Screening crystals of four elements by volume per atom

Which of 13 crystals of four elements has a volume per atom of 9.6 Å³, within 0.8 Å³? The volume per atom is calculated with SevenNet-0 in SevenNet 0.13.0, one candidate at a time. Known in advance is the mean atomic mass of each candidate, as listed here:

| candidate | structure | mean atomic mass (u) |
|---|---|---|
| Fe2CoPtB2 | Cm | 65 |
| CdSn4Te4S | R3m | 113 |
| SiGe2SnO8 | P2 | 35 |
| HfSnSO2 | P4/mmm | 72 |
| LiIn3Ni6Sb3 | P-6m2 | 82 |
| SrMnNiAs2 | I-4m2 | 70 |
| Ba2ZrTiO6 | P4mm | 51 |
| WSiGeO6 | P2 | 42 |
| HfTiTa2Si8 | P2 | 68 |
| PtIrSiGe | Pm | 122 |
| B6Sb2AsP3 | Pm | 40 |
| Hf2GeSnO8 | Imm2 | 56 |
| Cs4HCl2F | Cmmm | 78 |

The choice is guided by earlier results for crystals of four elements, where a larger volume per atom is mostly found together with a higher mean atomic mass. The search begins with Cs4HCl2F, whose volume per atom is 35.6 Å³. Since the result is too high, we pick a crystal with a lower mean atomic mass, namely SiGe2SnO8 (35 u), and get 9.8 Å³. Since the result lies within the tolerance, the search is over and this crystal is the one sought.